Selection from crystals of three elements by effective electron mass

One candidate at a time, the effective electron mass of 12 crystals of three elements is calculated with RPBE in SIESTA 5.4.2 until one comes to 1.5 mₑ, within 0.1 mₑ. Candidates and their minimum direct gap, from prior calculations:

<table>
<tr><th>candidate</th><th>structure</th><th>minimum direct gap (eV)</th></tr>
<tr><td>Li2CO3</td><td>C2/m</td><td>4.641</td></tr>
<tr><td>Al3SbAs2</td><td>P3m1</td><td>0.647</td></tr>
<tr><td>ScAlO3</td><td>R3c</td><td>4.726</td></tr>
<tr><td>PbZrO3</td><td>cubic perovskite</td><td>2.492</td></tr>
<tr><td>B2PN</td><td>P3m1</td><td>0.970</td></tr>
<tr><td>ScAlO3</td><td>C2/m</td><td>4.259</td></tr>
<tr><td>HfWO5</td><td>Pmn2_1</td><td>1.038</td></tr>
<tr><td>Ba2Br2O</td><td>Cmmm</td><td>3.286</td></tr>
<tr><td>Ba2I2O</td><td>Cmmm</td><td>2.933</td></tr>
<tr><td>ScInO3</td><td>R32</td><td>2.795</td></tr>
<tr><td>InBiF4</td><td>Cmmm</td><td>1.666</td></tr>
<tr><td>Na3Li3Sb2</td><td>P3m1</td><td>0.853</td></tr>
</table>

Earlier results for crystals of three elements show that those with a larger minimum direct gap mostly have a larger effective electron mass. This guides the choice. The first candidate is Ba2Br2O, with a calculated effective electron mass of 0.7 mₑ. This is too low, so the next candidate has a larger minimum direct gap: Li2CO3, with 4.641 eV. It gives 2.0 mₑ. Joining the last two results by a straight line, the target corresponds to a minimum direct gap near 4.120 eV. Next is ScAlO3 (C2/m), at 4.259 eV, giving 1.5 mₑ. This crystal meets the criterion, so no further candidates are checked.